# Matching a target transverse speed of sound within a set of crystals that contain tin

Target: a transverse speed of sound of 2.319 km/s, within 0.090 km/s, among 13 crystals that contain tin. Candidates are calculated one at a time with PBEsol in VASP 6.6.1.

For each candidate, the mean nearest-neighbour distance is already available from earlier calculations. Values are listed below.

| candidate | mean nearest-neighbour distance (Å) |
|---|---|
| Mg3Sn (Cu3Au type) | 3.1429 |
| Sr6SnO8 (Fm-3m) | 2.3463 |
| Si2SnN4 (P2_1/m) | 1.7721 |
| Sn4PbS5 (I4/mmm) | 2.8412 |
| SnSiO4 (Pnc2) | 1.7932 |
| ZrPdSn (half-Heusler) | 2.7321 |
| TiFe2Sn (Heusler) | 2.5801 |
| Zn2GeSnN4 (Pc) | 1.9455 |
| Y3Mg2Sn (P-3m1) | 3.1555 |
| BaTi2SnO6 (Amm2) | 1.9914 |
| AuPdSn (I4/mmm) | 2.7483 |
| K2SnBr6 (Fm-3m) | 2.8587 |
| Mg4SiSnO8 (P3m1) | 1.8632 |

Guide for the choice: in earlier results on crystals that contain tin, those with a larger mean nearest-neighbour distance mostly had a lower transverse speed of sound.

Candidate 1, Sr6SnO8: transverse speed of sound 3.307 km/s. A candidate with a larger mean nearest-neighbour distance should bring the value down. The next one is K2SnBr6, whose mean nearest-neighbour distance is 2.8587 Å, and it gives 1.303 km/s. From a straight line through the last two points, the target corresponds to a mean nearest-neighbour distance of about 2.5989 Å. TiFe2Sn, at 2.5801 Å, comes nearest among those left and yields 3.658 km/s. Linear estimate: target at mean nearest-neighbour distance ≈ 2.7385 Å. The closest remaining candidate, ZrPdSn at 2.7321 Å, gives 2.717 km/s. The last two results, joined by a straight line, place the target near a mean nearest-neighbour distance of 2.7964 Å. Sn4PbS5, with 2.8412 Å, is closest of those left. Result: 2.339 km/s. This is the crystal that was sought. The search ends.